**Screening of crystals that contain sulfur for a given mean nearest-neighbour distance**

We sought the crystal among 11 crystals that contain sulfur whose mean nearest-neighbour distance is 1.555 Å, within 0.010 Å. The mean nearest-neighbour distance was calculated for one candidate at a time with PET-OMAD-S+D3(BJ) in UPET 0.3.1. For all candidates, the mean atomic mass is known in advance, as listed below.

| candidate | mean atomic mass (u) |
|---|---|
| CdS (rock salt) | 72 |
| W4Se3S5 (Pm) | 94 |
| Mo2SeS3 (P3m1) | 61 |
| Mg5TeS4 (R3m) | 38 |
| Zn5TeSeS3 (Imm2) | 63 |
| Mg2SiS4 (spinel) | 29 |
| Mg3Cd5S8 (Pm) | 56 |
| W4Se3S5 (P3m1) | 94 |
| TiSO5 (Pnma) | 23 |
| Zr3HfPb4S12 (Pm) | 83 |
| Cd4Te3S (P-43m) | 108 |

For crystals that contain sulfur, earlier results indicate that the mean nearest-neighbour distance is mostly larger where the mean atomic mass is higher. The choice of candidates follows this trend. The first calculation, for Mg3Cd5S8, gave 2.450 Å. With the result above the target, we turned to Mg2SiS4, whose mean atomic mass of 29 u is lower. It yielded 2.253 Å. The value was too high. The next candidate, TiSO5, has a lower mean atomic mass of 23 u, and it gave 1.560 Å. It is therefore the crystal that was looked for. The search required three runs.